# Matching a prescribed maximum zone-centre phonon frequency without LO shift within a set of crystals of space group F-43m that contain tin

I want to find, among 10 crystals of space group F-43m that contain tin, one with a maximum zone-centre phonon frequency without LO shift of 333.47 cm⁻¹, within 20.00 cm⁻¹. I compute the candidates one after another with PET-OMAD-S in UPET 0.3.1.

For each candidate the bulk modulus is available from earlier calculations and is listed here.

```
candidate  bulk modulus (GPa)
TiSn5N8                185.07
LiMgPdSn                77.30
HfSn5N8                183.94
MgAgPdSn                97.76
ZrSn5N8                179.05
LiMgRhSn                91.60
Si7SnC8                200.64
GeSn5N8                180.45
Na2AgSn                 36.27
Li2AgSn                 52.12
```

I guide the choice by a trend seen in earlier results for crystals of space group F-43m that contain tin: those with a higher bulk modulus mostly have a higher maximum zone-centre phonon frequency without LO shift.

Run 1: ZrSn5N8, with a maximum zone-centre phonon frequency without LO shift of 774.58 cm⁻¹. Too high. The next candidate has a lower bulk modulus: LiMgPdSn (77.30 GPa). The result is 344.06 cm⁻¹. This crystal is the one I was looking for, so the search ends here.